### Searching films that contain barium for a target ionisation energy

The search covers 8 films that contain barium, looking for an ionisation energy of 7.41 eV with a tolerance of 0.07 eV. Each candidate is calculated separately with r2SCAN in GPAW 26.7.0.

The table below lists the band gap of every candidate, taken from earlier calculations.

```
candidate,crystal structure,film,band gap (eV)
BaMoS4(001),I4_1/a,12.2 Å,1.438
BaSe(001),rock salt,10.0 Å,2.350
BaRu2As2(101),I4/mmm,3.9 Å,0.183
BaAg2SnS4(010),I222,10.7 Å,1.588
Ba2PCl(11-20),R-3m,6.9 Å,0.837
CsBaI3(010),Pnma,10.5 Å,4.173
BaS(11-20),NiAs type,4.4 Å,2.798
BaCl2(111),fluorite,8.4 Å,6.101
```

The choice is guided by earlier results for films that contain barium: in these, a larger band gap mostly comes with a higher ionisation energy.

The first candidate is BaRu2As2(101), with an ionisation energy of 4.30 eV. Since the result falls short of the target, the next choice is CsBaI3(010), whose band gap of 4.173 eV is larger. It yields 6.06 eV. The value is too low, which points to a larger band gap. The next candidate, BaCl2(111) at 6.101 eV, gives 7.41 eV. This crystal meets the target of 7.41 eV, so the search ends after three runs.